The question here is at which biaxial strain in the (0001) plane the density of WTeSe (P-6m2) reaches 9.56 g/cm³, within 0.02 g/cm³. We answer it with MACE-MPA-0+D3(BJ) calculations in MACE. Keep in mind that runs are possible only at -1.5, -0.75, 0, +0.75 and +1.5 %, and at no other setting.

First we try 0 %. The result is 9.66 g/cm³.

The result is too high. It helps to recall that stretching a crystal usually lowers its density. Following that, we try +0.75 %, which gives 9.56 g/cm³.

That is within the tolerance of the target, so the search ends here.